The band gap of Si3N4 (P31c) depends on the pressure, and GFN1-xTB runs in tblite are used to find where it reaches 4.799 eV, within 0.006 eV. The workflow accepts 0, 1.5, 3 and 6 GPa as settings and no others.

A first calculation at 0 GPa gives 4.782 eV.

Only settings on one side of the first run remain, since that run sat at the end of the range and fell below the target. Running 1.5 GPa gives 4.811 eV.

Between 0 GPa and 1.5 GPa the result passes the target of 4.799 eV, but both values stay outside the tolerance and no further setting is available. The best result is 4.811 eV, at 1.5 GPa. A straight line through the two results reaches the target at about 0.9 GPa.